The question was at which biaxial strain in the (100) plane MgGeP2 (I-42d) would have a minimum direct gap of 1.55 eV, to within 0.01 eV. Calculations with r2SCAN+D3(BJ)-ATM in the unnamed code were used to answer it. Because runs were possible at -2, -1, 0, +1 and +2 % only, the search was restricted to this set of settings.

The first setting tried was 0 %, and the result was 1.70 eV.

The value was above the target. Since one run could not show the direction, a second run was made at +1 %, which gave 1.77 eV.

A linear estimate based on the last two runs gave about -2.1 %. The run at the nearest available setting, -2 %, gave 1.55 eV.

As this was close enough to 1.55 eV, the search was finished.